This part concerns BAs (zinc blende). Using PBEsol calculations in VASP, I search for the strain along [111] under uniaxial stress at which its minimum direct gap is 2.54 eV, give or take 0.04 eV. For this question I am limited to the settings 0, +1.2, +2.4 and +3.6 %, and I cannot place runs between them.

I started at 0 %, which gives 3.24 eV.

Since the first value, taken at one end of the available settings, was too high, the remaining candidates all lie on a single side. Next comes +2.4 %, and it gives 2.80 eV.

Fitting a line to the last two runs puts the target at about +3.8 %, so I went to +3.6 % as the nearest setting. It gives 2.54 eV.

This meets the target: at +3.6 % the result is 2.54 eV, after three runs in total.